To identify a crystal with a band gap of 0.405 eV (tolerance 0.100 eV) among 11 crystals of space group P-42m, LAK calculations were run in VASP 6.6.1 for one candidate at a time. The table below gives the formation energy for each candidate, as obtained in previous calculations.

| candidate | formation energy (eV/atom) |
|---|---|
| LiVCu2S4 | -0.982 |
| ZrHf2MoO8 | -3.423 |
| LiTaCu2Te4 | -0.494 |
| LiTaCu2S4 | -1.021 |
| ZrHf2GeO8 | -3.397 |
| In4SbAsP2 | -0.387 |
| ZrHf2NbO8 | -3.521 |
| Ga4SbAs2P | -0.413 |
| Ga4Sb2AsP | -0.347 |
| ZrHf2TiO8 | -3.745 |
| LiTaCu2Se4 | -0.820 |

Earlier results for crystals of space group P-42m showed that those with a higher formation energy mostly had a smaller band gap. This guided the choice of candidates.

For Ga4SbAs2P, the first crystal calculated, the result was 0.657 eV. The next candidate, Ga4Sb2AsP, was chosen for its higher formation energy of -0.347 eV/atom, because the previous value was too high. It gave 0.415 eV. With this result, the crystal that was looked for had been found.